Target density for Ta4Co7Cu (C2/m), varying the biaxial strain in the (100) plane

For Ta4Co7Cu (C2/m), the biaxial strain in the (100) plane is varied until the density is 13.58 g/cm³ within 0.02 g/cm³. Each run is a PBEsol calculation in GPAW. We can run at -1, -0.5, 0, +0.5 and +1 %, nothing in between.

At 0 % the result is 13.40 g/cm³. Next run: -0.5 %, chosen because the value is too low and stretching a crystal usually lowers its density. It gives 13.49 g/cm³.

A straight line through the last two runs reaches the target at about -1.00 %. The nearest available setting is -1 %, which gives 13.57 g/cm³. The search ends with this run, as the result lies within the tolerance.